## On the choice of biaxial strain in the (0001) plane for a specified density in NiRu (R-3m)

For NiRu (R-3m), the biaxial strain in the (0001) plane is sought at which the density equals 10.875 g/cm³ within a tolerance of 0.020 g/cm³. The calculations use PBEsol in VASP 6.6.1. At settings other than 0, +1, +2 and +3 %, no runs could be done.

The first run, at 0 %, gives 11.030 g/cm³.

It is known that stretching a crystal usually lowers its density. With the current value too high, the search therefore moves to +1 %, where the result is 10.877 g/cm³. Since this value satisfies the tolerance, the search terminates after two runs.